For Mg2SeS (R-3m), the biaxial strain in the (11-20) plane is varied until the minimum direct gap comes within 0.020 eV of 2.486 eV, with each setting calculated in SIESTA 5.4.2 at the PBEsol+D3(BJ) level. Runs are possible at the following settings only: -2.4, -1.2, 0, +1.2 and +2.4 %.

A first calculation at −2.4 % yields 2.836 eV. With the first run made at a limit of the range and its value too high, settings on only one side are left for consideration. −1.2 % is selected next. The result is 2.821 eV. The direction of the last step was correct, but its size was too small. A further step to 0 % gives 2.795 eV. To continue the change that moved the value toward the target, the next run is placed at +1.2 %. The result is 2.662 eV. The last two runs are joined by a straight line, which meets the target at roughly +2.8 %. A run at +2.4 %, the nearest available setting, yields 2.498 eV. This result is accepted as within the tolerance, and the search is concluded.